The search covers 12 crystals of space group Pm, with the goal of a shear modulus of 135.5 GPa to within 4.0 GPa. Candidates are calculated one by one with MACE-MPA-0 as implemented in MACE 0.3.16. The following table summarizes the volume per atom of the candidates, as obtained in earlier calculations.

| candidate | volume per atom (Å³) |
|---|---|
| Ta4NbV3C4 | 12.88 |
| Zr4HfWN6 | 11.85 |
| AlGa2BP3N | 15.87 |
| PdIr3SiGe3 | 15.70 |
| MgSc2In2CdO8 | 13.77 |
| ZrSi2GeO8 | 9.66 |
| Ni4SiSn3 | 15.74 |
| Fe6CoNiB8 | 7.79 |
| ZrPd3Si2Ge2 | 16.75 |
| Fe2NiPtB4 | 8.71 |
| CoPd2PtSi4 | 14.11 |
| CoNi2IrSi4 | 12.66 |

In earlier results for crystals of space group Pm, those with a larger volume per atom mostly had a lower shear modulus. The search relies on this trend when choosing candidates. Starting with Zr4HfWN6, the search obtains a shear modulus of 115.4 GPa. Because the last result is too low, the search moves to a crystal with a smaller volume per atom, namely ZrSi2GeO8 (9.66 Å³). The result is 136.3 GPa. That result is within the tolerance, so this is the crystal that was sought.